**Finding the number of layers that gives Ge2SeS (Pmc2_1) the wanted mean nearest-neighbour distance**

So here's the problem: for Ge2SeS (Pmc2_1), what number of layers gives a mean nearest-neighbour distance of 2.499 Å, to within 0.001 Å? We'll work it out with rVV10 calculations in the unnamed plane-wave code. The set of possible runs is limited to 1, 2, 3 and 4 layers.

The first run, at 2 layers, gives 2.508 Å. That's over the target, and a single run doesn't show the direction. So we try 3 layers, and that gives 2.513 Å.

That moved us the wrong way, so we try 1 layer, on the other side, and get 2.499 Å. That meets the target of 2.499 Å within the tolerance. The search took three runs in total.